Which strain along [0001] under uniaxial stress brings the volume per atom of ThSi (P6_3/mmc) to a set value?

The task is to find the strain along [0001] under uniaxial stress at which ThSi (P6_3/mmc) has a volume per atom of 32.458 Å³, within 0.070 Å³. Calculations with LDA in VASP provide the answer. Only the settings -3, -1.5, 0, +1.5 and +3 % are available for runs.

At 0 %, the first calculation yields 32.123 Å³.

The current value is too low. From physics we know that stretching a crystal usually gives it more volume, so +3 % is the sensible next choice. It yields 32.792 Å³.

From a linear estimate, the target lies at about +1.5 %. You run the nearest setting, +1.5 %, which gives 32.454 Å³.

That meets the target within the tolerance. The search ends here, after three runs.